The task: find the pressure at which Ti2GeSnO8 (P3) has a volume per atom of 19.24 Å³, within 0.30 Å³. We calculate with PBEsol in Quantum ESPRESSO 7.5. Here the calculation accepts only a few settings, namely 0, 1.5, 3 and 6 GPa.

A first calculation at 0 GPa gives 22.92 Å³. The last value is too high, and pressure lowers the volume per atom. So we step to 1.5 GPa, where the calculation returns 20.52 Å³. We fit a straight line to the last two runs and read off about 2.3 GPa. The run at 3 GPa, nearest to that, gives 19.22 Å³. That value lies close enough to the target, 19.24 Å³, and we stop after three runs.